We want a crystal among 13 crystals that contain silicon whose band gap is 0.553 eV to within 0.070 eV. Each candidate is calculated separately with PBE+rVV10L in VASP. Structure relaxation had been done beforehand with PBE.

The mean atomic mass of each candidate is already known:

```
candidate	structure	mean atomic mass (u)
SiGe	zinc blende	50
Cr2MoSi6	C222	41
MgCu2SiS4	P-3m1	38
ZrFePdSi2	I-4m2	62
SiC	zinc blende	20
SrSi	Cmcm	58
NiMoSi	half-Heusler	61
Mg4SiSn3As8	P3m1	68
Zn2SiSnO6	Cm	37
SiSnC2	P-4m2	43
Si3Pb5C4	Pm	97
SiC	wurtzite	20
Si2Ge	Imm2	43
```

Earlier calculations on crystals that contain silicon show mean atomic masses and band gaps mostly moving in opposite directions: a higher mean atomic mass tends to come with a smaller band gap. The search relies on this.

SrSi is calculated first and gives 0.000 eV. The value is too low. Moving to a lower mean atomic mass, we take SiSnC2, whose mean atomic mass is 43 u, and obtain 1.104 eV. Drawing a straight line through the last two points gives a mean atomic mass of about 50 u for the target. SiGe, with 50 u, is the nearest remaining candidate and gives 0.567 eV. This is the crystal the search was looking for. It took three runs.